One of 10 crystals with the Heusler structure that contain cobalt is to be identified whose formation energy comes to −0.422 eV/atom, within 0.020 eV/atom. The candidates are calculated in turn with SevenNet-l3i5 in SevenNet 0.13.0.

Known values of the mean atomic mass for the candidates are as follows.

```
candidate	mean atomic mass (u)
AlFeCo2	50.17
InFeCo2	72.13
CoRu2Sn	94.95
CrCo2Ge	60.62
Co2MoSi	60.48
CoAg2Ru	93.94
Co2WSi	82.45
CoCu2Sn	76.18
Co2ReGe	94.18
MnCo2Ge	61.36
```

For crystals with the Heusler structure that contain cobalt, previous calculations indicate that the formation energy is mostly higher where the mean atomic mass is higher. The candidates are selected on this basis.

Co2ReGe is calculated first and gives 0.122 eV/atom.

Since the value is too high, the search moves to a lower mean atomic mass and takes InFeCo2 (72.13 u), which yields 0.019 eV/atom.

Being above the target, the result points to a crystal with a lower mean atomic mass. For AlFeCo2, with 50.17 u, the calculation gives −0.411 eV/atom.

The target is met by AlFeCo2, whose result is −0.411 eV/atom. In all, three runs were required.